We looked for a crystal among 14 crystals of space group R3m whose volume per atom is 35.941 Å³, within 0.900 Å³, calculating one candidate at a time using PBE+D4 in CP2K. The table below gives the mean atomic mass of each candidate, which is known beforehand.

```
candidate  mean atomic mass (u)
In2AsP                    83.88
In2SbAs                  106.58
In4SbAsP2                 89.74
MgSiN2                    20.10
Cd5Te4Se                 115.14
InS                       73.44
Cd5Se2S3                  81.62
AlGaO3                    28.94
In2TeC                    92.31
GaInTe2                  109.94
GaBP2                     35.62
InSe                      96.90
BiSbS3                    85.38
InTe                     121.21
```

Earlier data on crystals of space group R3m point the way here. Those with a higher mean atomic mass mostly show a larger volume per atom.

Starting with GaBP2, the calculated volume per atom is 15.605 Å³. The value falls short, which points to a crystal with a higher mean atomic mass. Next is Cd5Te4Se (115.14 u), giving 33.695 Å³. Too low, so we looked for a higher mean atomic mass. The choice is InTe, whose mean atomic mass is 121.21 u, and the result is 35.539 Å³. So this is the crystal we were after, and no further candidates need checking.